Which of 8 crystals that contain cadmium has a band gap of 1.025 eV, within 0.070 eV? We calculate the band gap with G0W0@PBE in VASP, one candidate at a time. Before these calculations, we relax the crystal structures with PBEsol. The mean atomic mass is known for all candidates. The table collects it.

```
candidate   structure  mean atomic mass (u)
ZnCd2Te2Se       P3m1                   104
CsCdN3O6           R3                    35
ZnCdTeSe          R3m                    96
CdTe           P6_222                   120
MgZnCd2S4        P3m1                    55
MgZn4CdO6          P3                    41
TiCdAsP           R3m                    67
Li2ZnCdP2         R3m                    42
```

Earlier results on crystals that contain cadmium point to a trend: where the mean atomic mass is higher, the band gap is mostly smaller. This trend guides the choice.

We start with CsCdN3O6, whose band gap comes out at 5.069 eV.

Since the value lies above the target, we move to a higher mean atomic mass and take CdTe, at 120 u. It yields 0.658 eV.

Linear estimate: a mean atomic mass of about 113 u. Among the remaining crystals, ZnCd2Te2Se (104 u) comes nearest, and its result is 1.018 eV.

This is the crystal we are looking for, so the search stops here.